**Search over biaxial strain in the (010) plane for a target mean nearest-neighbour distance of WMoN2 (Pmma)**

Which biaxial strain in the (010) plane gives WMoN2 (Pmma) a mean nearest-neighbour distance of 2.193 Å, within 0.002 Å? Runs with PBE in VASP settle it. Runs can be done only at -1.2, 0, +1.2 and +2.4 %.

The run at 0 % comes first and returns 2.180 Å. So far the result is too low, and stretching a crystal usually moves its atoms apart. The search therefore moves to +2.4 % and obtains 2.208 Å. A straight line through the last two runs reaches the target near +1.1 %. The nearest available setting is +1.2 %, which gives 2.193 Å. That meets the target 2.193 Å within the tolerance. Search complete after three runs.